**Finding the pressure that gives Rb2S (antifluorite) a wanted maximum zone-centre phonon frequency without LO shift**

We want the maximum zone-centre phonon frequency without LO shift of Rb2S (antifluorite) to come to 207.93 cm⁻¹, within 4.00 cm⁻¹, by changing the pressure. Calculations with LDA in VASP 6.6.1 show when it does. The choice is limited to 0, 2, 4, 6 and 8 GPa, the only settings at which runs can be made.

At 0 GPa, the first result is 160.90 cm⁻¹. The first result, taken at an end of the range, was too low. That leaves settings on one side only, so we go on with 4 GPa, which yields 208.06 cm⁻¹. That is close enough to 207.93 cm⁻¹, so we stop. For exactly 207.93 cm⁻¹, interpolation between the runs gives about 3.99 GPa.